## Screening crystals of four elements for a target effective electron mass

Among 10 crystals of four elements, one with an effective electron mass of 0.261 mₑ within 0.030 mₑ is sought. AM05 calculations in SIESTA 5.4.2, one candidate at a time.

Each candidate's band gap is already known from earlier calculations:

```
candidate    structure  band gap (eV)
ScGaCu2O4        P-3m1           1.02
Ti4GeSnO12        C222           3.35
Al5GaSb2As4         P1           1.05
Cu8SeSO2         F-43m           1.19
KTiBiO4         P4/nmm           2.27
Cs4RbCa2As3     I4/mmm           0.36
MgCd4HgSe6          Cm           0.70
Al2In3BN6           Cm           1.10
K4HgAsP            R3m           0.98
Ca2NbBiO6         Amm2           3.11
```

For crystals of four elements, earlier results link a larger band gap mostly to a larger effective electron mass. The choice of candidates follows this. For ScGaCu2O4, the first candidate, effective electron mass is 0.461 mₑ. The value is above the target, so the next candidate has a smaller band gap. This is MgCd4HgSe6 (0.70 eV), which gives 0.071 mₑ. Linear estimate for band gap: about 0.86 eV. Next K4HgAsP, the nearest remaining at 0.98 eV: 0.273 mₑ. Close enough to 0.261 mₑ, so this is the crystal sought.